A screen of crystals that contain niobium for a given formation energy

We look for a formation energy of -0.39 eV/atom, within 0.05 eV/atom, among 9 crystals that contain niobium. Each candidate is calculated separately. The method is PBE, the program CP2K. Earlier calculations give the mean nearest-neighbour distance of each candidate. The table below lists them.

<table>
<tr><th>candidate</th><th>structure</th><th>mean nearest-neighbour distance (Å)</th></tr>
<tr><td>YNb</td><td>CsCl type</td><td>3.130</td></tr>
<tr><td>Ta3NbN4</td><td>Pmm2</td><td>2.221</td></tr>
<tr><td>ZrNbSi2</td><td>Immm</td><td>2.656</td></tr>
<tr><td>NbPbO3</td><td>cubic perovskite</td><td>2.220</td></tr>
<tr><td>TaNbSb2</td><td>Imm2</td><td>2.815</td></tr>
<tr><td>Li2NbAgS4</td><td>P-42m</td><td>2.393</td></tr>
<tr><td>ScNb3</td><td>P2/m</td><td>2.851</td></tr>
<tr><td>NbP</td><td>NiAs type</td><td>2.545</td></tr>
<tr><td>Ta3NbC4</td><td>Pmm2</td><td>2.261</td></tr>
</table>

Earlier results hold a useful hint for crystals that contain niobium. Those with a larger mean nearest-neighbour distance tend to have a higher formation energy. So the mean nearest-neighbour distance guides the search. First we calculate Li2NbAgS4. Its formation energy is -0.94 eV/atom. Too low. We need a larger mean nearest-neighbour distance, so we take ZrNbSi2 (2.656 Å). It gives -0.46 eV/atom. The result is too low. A crystal with a larger mean nearest-neighbour distance should help. We choose TaNbSb2, at 2.815 Å, and get 0.01 eV/atom. No crystal was found. The wanted mean nearest-neighbour distance lies between 2.656 Å and 2.815 Å, judging by the results and the rule that guided the search. The untried candidates all fall outside this range. The closest was ZrNbSi2, with -0.46 eV/atom.